The question here is which of 11 point defects in crystals that contain lanthanum has a defect formation energy of 2.0 eV, within 0.3 eV, where the defect formation energy is calculated with r2SCAN+D3(BJ) in the unnamed code one candidate at a time.

For each candidate, the maximum shift of a host atom is known from earlier work, and the table below summarises it.

```
candidate    crystal structure                                      defect  max. shift of a host atom (Å)
LaY                        R3m            C interstitial, cell of 25 atoms                           0.13
LaIrSi3                   I4mm  Si vacancy (5-fold site), cell of 44 atoms                           0.19
La4InTe3                I4/mmm           In interstitial, cell of 33 atoms                           0.41
La2Al2I               P6_3/mmc                La vacancy, cell of 29 atoms                           0.08
La5YO9                      Cm   O vacancy (site 4 of 9), cell of 44 atoms                           0.13
La3SO3                     R-3                 S vacancy, cell of 27 atoms                           0.02
LaCu7O12                  Im-3  Cu vacancy (6-fold site), cell of 39 atoms                           0.18
Ba2LaTaO6                  R-3           Li interstitial, cell of 31 atoms                           0.53
La2CuIr4Si3              P-4m2            O interstitial, cell of 31 atoms                           0.65
La2C3                    I-43d            C interstitial, cell of 41 atoms                           0.41
LaSb                 rock salt                Sb vacancy, cell of 31 atoms                           0.06
```

For point defects in crystals that contain lanthanum, earlier results suggest that the maximum shift of a host atom and the defect formation energy mostly move in opposite directions, so those with a larger maximum shift of a host atom tend to have a lower defect formation energy. This guides the choice.

For the Cu vacancy in LaCu7O12, the first candidate, the calculation yields 4.1 eV.

Because the result is too high, we choose the In interstitial in La4InTe3 next, whose maximum shift of a host atom of 0.41 Å is larger. Its value is 2.7 eV.

From a straight line through the previous two points, the target should correspond to a maximum shift of a host atom near 0.53 Å. The Li interstitial in Ba2LaTaO6, with 0.53 Å, is the closest candidate left and comes out at 1.9 eV.

With this result the search is complete, as this crystal is the one we set out to find.